Here's the question. At what biaxial strain in the (001) plane does the minimum direct gap of SiGe5N8 (Cc) reach 3.202 eV, within 0.020 eV? We answer it with PBEsol calculations in VASP 6.6.1. We can't pick any setting we like. We can run at -2.4, -1.6, -0.8 and 0 %, and only there.

The first run is at 0 %, and it gives 2.783 eV.

The first run used the extreme setting. Its value came out too low. That leaves one direction. We try -0.8 % and get 2.943 eV.

The straight line through the last two results reaches the target near -2.09 %. So next is -2.4 %, the closest we have. That gives 3.200 eV.

Close enough to 3.202 eV. We can stop.